### Finding the pressure that gives Tl (hcp) the wanted volume per atom

For Tl (hcp), we search for the pressure that gives a volume per atom of 29.0 Å³ within 0.1 Å³, calculating each setting with r2SCAN in GPAW 26.7.0. Keep in mind that calculations are available only at 0, 0.5, 1 and 2 GPa, so the answer has to be one of these settings.

The calculation at 0 GPa comes out at 29.8 Å³.

So far the result is too high. Recall that pressure lowers the volume per atom. Following that, we try 1 GPa next and obtain 29.0 Å³.

The result lies within the tolerance, and we are done.